## The band gap of crystals of space group P3m1 that contain sulfur: a search for a wanted value

Using GPAW with PBE+D3, we calculate the band gap of 11 crystals of space group P3m1 that contain sulfur one at a time, until one reaches 1.203 eV within 0.080 eV. All structures had first been relaxed with PBEsol, and the calculations were then done on those structures.

We already know the mean atomic mass of each crystal, and the table gives these values.

```
candidate,mean atomic mass (u)
CdCuS2,60.02
CdCu3S4,53.91
Zn2Cd2SeS3,66.34
MgCdS2,50.21
Zn2TeS,72.60
Zn3Cd3SeS5,64.39
Zn4SeS3,54.58
Cd4SeS3,78.10
CdHg3S4,105.30
Zn3Hg3SeS5,86.43
Mg3CdS4,39.20
```

Earlier results for crystals of space group P3m1 that contain sulfur show that those with a higher mean atomic mass mostly have a smaller band gap. We use this to guide the choice of candidates.

The first candidate is CdHg3S4, and its band gap comes out as 0.000 eV. This is too low, so we turn to a crystal with a lower mean atomic mass: Cd4SeS3, whose mean atomic mass is 78.10 u. It gives 0.803 eV. A linear estimate gives a mean atomic mass of about 64.55 u. Among the remaining candidates, Zn3Cd3SeS5 comes closest at 64.39 u. It gives 1.244 eV. With this, the target of 1.203 eV is met, and the search among the crystals ends.